This entry looks for the pressure at which LaAl2BiO6 (P4_2/mcm) has a band gap of 2.905 eV, within 0.008 eV. The runs use PBEsol in the unnamed plane-wave code. Only 0, 4, 8, 12 and 16 GPa can be used as settings.

The first run, at 0 GPa, gives 2.853 eV. An extreme setting was tried first. The value it gave was too low. Only one direction is left open. With 8 GPa, the value is 2.942 eV. A straight line through the last two runs reaches the target at about 4.7 GPa. The nearest available setting is 4 GPa. It gives 2.903 eV. This is within the tolerance of the target. The search ends.

All runs described above are listed below in the order they were made.

```
pressure (GPa)  band gap (eV)
0                       2.853
8                       2.942
4                       2.903
```